# The pressure required for a given mean nearest-neighbour distance of Mg5ZnO6 (P31m)

The mean nearest-neighbour distance of Mg5ZnO6 (P31m) depends on the pressure. The setting at which it reaches 1.9538 Å, within 0.0020 Å, is located here by calculations with rigid-ion Morse in LAMMPS. Calculations can be performed only at the following settings: 0, 10, 15 and 20 GPa.

A first calculation at 0 GPa yields 1.9750 Å. The value obtained so far is too high. Since pressure usually brings the atoms closer together, the next run is made at 10 GPa, which gives 1.9712 Å.

Although the change moved toward the target, it fell short, so the search proceeds further, to 20 GPa. The result there is 1.9406 Å. According to a straight line through the last two points, the target lies at about 15.7 GPa. Of the available settings, 15 GPa is nearest. It yields 1.9552 Å. This result agrees with the target of 1.9538 Å within the tolerance, and the search ends after four runs.